At which strain along [100] under uniaxial stress does the density of Y2Sc3N5 (C2/m) reach 4.894 g/cm³, within 0.005 g/cm³? This is determined by calculations with MACE-MPA-0 in MACE. No settings other than -1.6, -0.8, 0, +0.8 and +1.6 % were considered in the calculations.

At 0 %, the first run yields 4.930 g/cm³. The next run used +0.8 %, which gave 4.905 g/cm³. This setting was chosen on the side indicated by physics, since stretching a crystal usually lowers its density and the preceding value was too high. The direction of the last step was correct, but the step was too small. A run at +1.6 %, further in the same direction, gives 4.880 g/cm³. No setting met the tolerance. The target 4.894 g/cm³ lies between the results for the neighbouring settings +0.8 % and +1.6 %, but neither result falls within the tolerance. The closest result, 4.905 g/cm³, was obtained with +0.8 %. A linear interpolation between the two results reaches the target at about +1.15 %.